Finding a target effective electron mass among crystals that contain aluminium

Which of 11 crystals that contain aluminium has an effective electron mass of 0.415 mₑ, within 0.010 mₑ? The effective electron mass was calculated with mBJ in VASP 6.6.1, one candidate at a time. The geometries used here come from an earlier relaxation with PBEsol, not with the method that produced the tabulated values. Previous calculations already provide the minimum direct gap for all candidates. They are collected in the table.

\begin{tabular}{lrr}
\hline
candidate & structure & minimum direct gap (eV) \\
\hline
YScAlN3 & P3m1 & 2.4 \\
AlGaIn2S6 & P1 & 2.5 \\
Al3InO6 & Pm & 3.9 \\
Al3AsP2 & P3m1 & 3.1 \\
AlIn2AsP2 & I-4m2 & 1.8 \\
AlGaIn2O6 & P-6m2 & 4.2 \\
ScAl2BiO6 & R3 & 3.9 \\
MgAlInO4 & R3m & 4.8 \\
Mg2Al3GaO8 & Cm & 5.5 \\
AlIn2P3 & Cm & 2.3 \\
Al3As2P & P3m1 & 2.9 \\
\hline
\end{tabular}

Within crystals that contain aluminium, the minimum direct gap and the effective electron mass have mostly risen together in earlier results: a larger minimum direct gap, a larger effective electron mass. That helps decide where to look.

A first calculation for AlGaIn2O6 yields an effective electron mass of 0.346 mₑ.

Below the target, so the search turns to a larger minimum direct gap. For MgAlInO4, with a minimum direct gap of 4.8 eV, the result is 0.421 mₑ.

That settles it. This crystal is the one looked for, after two runs in total.